## Pressure needed for a given mean nearest-neighbour distance in B3AsP2 (Pmm2)

B3AsP2 (Pmm2): the pressure that gives a mean nearest-neighbour distance of 1.9464 Å within 0.0030 Å is sought. Each run uses PBEsol in VASP 6.6.1. The available settings are 0, 4, 8 and 16 GPa, and no others can be run.

Run 1: 0 GPa, result 1.9740 Å.

Current result: too high. Because pressure usually brings the atoms closer together, 4 GPa is the setting to try next. The run gives 1.9585 Å.

Straight-line estimate: 7.1 GPa. Next run at 8 GPa, the nearest available, returns 1.9444 Å.

The target is met within tolerance after three runs. No further runs.

The table gives all runs described here, in chronological order.

```
pressure (GPa)  mean nearest-neighbour distance (Å)
0                                            1.9740
4                                            1.9585
8                                            1.9444
```